This exercise finds the biaxial strain in the (001) plane giving Rb2InCuCl6 (Fm-3m) a density of 3.60 g/cm³, within 0.01 g/cm³. All runs are r2SCAN calculations in VASP. Only the settings -2.4, -1.2, 0, +1.2 and +2.4 % are available for runs.

We start at 0 % and obtain 3.63 g/cm³. So far the result is too high. We know that stretching a crystal usually lowers its density. This points to +2.4 % as the next setting, which gives 3.56 g/cm³. The last two runs define a line that meets the target near +1.0 %. Running at +1.2 %, the nearest setting, gives 3.60 g/cm³. This meets the target of 3.60 g/cm³ within the tolerance, and the search stops.